**The share of S replaced by Te at which S (P3_121) reaches a chosen band gap**

Using PBE+D3 in Quantum ESPRESSO 7.5, I searched for the share of S replaced by Te at which the band gap of S (P3_121) equals 0.24 eV, within a tolerance of 0.10 eV. The crystal structures had been relaxed beforehand with PBE+D3(BJ). The calculations can only be carried out at 0, 33.3, 66.7 and 100 %, so the answer is limited to these settings.

The starting point was 0 %, where the result was 1.80 eV.

With the extreme setting of the first run giving too high a result, every remaining candidate lay on a single side of it. Of these, 33.3 % was tried next, and the calculation returned 0.94 eV.

The last two runs, joined by a straight line, suggest about 60 %. At 66.7 %, the nearest setting available, the result was 0.50 eV.

Drawing a straight line through the last two results, one arrives at about 86 %. The closest setting available is 100 %, and it gave 0.00 eV.

The target of 0.24 eV falls between the results for the neighbouring settings 66.7 % and 100 %. Since neither result is within the tolerance, no setting qualifies. The best available is 100 %, with 0.00 eV, and a linear estimate between the two results gives about 84 %.